We search for the pressure that brings the lattice parameter b of KLaAs (Imm2) to 4.587 Å within 0.020 Å, using PBEsol in VASP 6.6.1. We can run calculations only at 0, 2, 4 and 6 GPa.

At 0 GPa, the first run yields 4.954 Å. The current result is too high, and pressure usually shortens the lattice parameters. The search therefore tries 4 GPa next and obtains 4.679 Å. The straight line through the two latest runs hits the target at about 5.3 GPa. We take 6 GPa, the nearest setting, and obtain 4.583 Å. That meets the target of 4.587 Å within the tolerance, and the search stops.